### Pressure required for a target lattice parameter a in Ta2HgMo (Heusler)

For Ta2HgMo (Heusler), the pressure is varied until the lattice parameter a is within 0.008 Å of 6.508 Å. The runs use PET-OMat-S in UPET. The available settings are limited to 0, 4, 8 and 12 GPa.

A first run at 4 GPa yields 6.572 Å.

The value so far is too high. Since pressure usually shortens the lattice parameters, the next setting is 12 GPa, which gives 6.493 Å.

Since the results at 4 GPa and 12 GPa bracket the target, 8 GPa is chosen next and gives 6.531 Å.

The results for 8 GPa and 12 GPa enclose 6.508 Å, yet both fall outside the tolerance, and these two settings are neighbours. The best available result is therefore 6.493 Å, from 12 GPa. On a straight line between the two, the target is reached at about 10.4 GPa.

The following table gives every run described above, in chronological order.

| pressure (GPa) | a (Å) |
|---|---|
| 4 | 6.572 |
| 12 | 6.493 |
| 8 | 6.531 |